Searching over the biaxial strain in the (001) plane for a wanted mean nearest-neighbour distance of YNbO4 (P2_1/c)

Which biaxial strain in the (001) plane gives YNbO4 (P2_1/c) a mean nearest-neighbour distance of 2.0161 Å? A result within 0.0007 Å counts as a hit. Runs are made with r2SCAN in VASP. The calculations can be done only at -1.2, 0, +1.2 and +2.4 %.

A first run at 0 % gives 2.0104 Å. So far the result is too low. Since stretching a crystal usually moves its atoms apart, we move to +1.2 %. The result is 2.0164 Å. The value lies within the tolerance. We stop after two runs. By interpolation between the runs, the value 2.0161 Å lies at about +1.14 %.